### Search over pressure for a target band gap in AlBN2 (P-6m2)

At which pressure does the band gap of AlBN2 (P-6m2) come to 3.45 eV, within 0.01 eV? HSE06 calculations in VASP were used to find out. All calculations used structures previously relaxed at the PBE+D3(BJ) level. No runs could be made outside the settings 0, 0.5, 1, 1.5 and 2 GPa.

The search started at 0 GPa, which gave 3.64 eV. The initial setting was at one end of the range, and the result was too high. All remaining candidates lay on one side of it. The next run used 0.5 GPa and gave 3.57 eV. By linear estimate from the two latest runs, the target lay near 1.36 GPa. The next run used 1.5 GPa and gave 3.45 eV. That value lay within the tolerance, and the search was closed.